# The Fermi velocity of CuO (P4_2/mmc) as a function of biaxial strain in the (001) plane

The target is a Fermi velocity of 3.117 ×10⁵ m/s for CuO (P4_2/mmc), within 0.005 ×10⁵ m/s. We calculate with PBEsol in ABINIT 10.8.3 to locate the biaxial strain in the (001) plane that gives it. Runs are available at -2.4, -1.2, 0, +1.2 and +2.4 % and at no other setting.

A first calculation at +1.2 % gives 3.083 ×10⁵ m/s. The value lies below the target. With only one run, the direction is unclear, so a second run at -1.2 % follows and gives 3.028 ×10⁵ m/s. The last two runs define a straight line that hits the target at about +2.7 %. We calculate at the nearest available setting, +2.4 %, which gives 3.120 ×10⁵ m/s. With this the search reaches 3.117 ×10⁵ m/s within the tolerance and stops.